The biaxial strain in the (010) plane is varied until the density of FeNi2Pt (P2/m) lies within 0.01 g/cm³ of 12.99 g/cm³. The density is obtained with EAM in LAMMPS. Only the settings 0, +0.75, +1.5 and +2.25 % are available for calculation.

At 0 %, the first run yields 13.03 g/cm³. The last result was too high. The relevant physical fact is that stretching a crystal usually lowers its density. Accordingly, +1.5 % was chosen next. This run gave 12.95 g/cm³. Drawing a straight line through the last two runs gives about +0.75 %. At +0.75 %, the nearest available setting, the result is 12.99 g/cm³. This result matches the target of 12.99 g/cm³ within the tolerance. The search ends here, after three runs.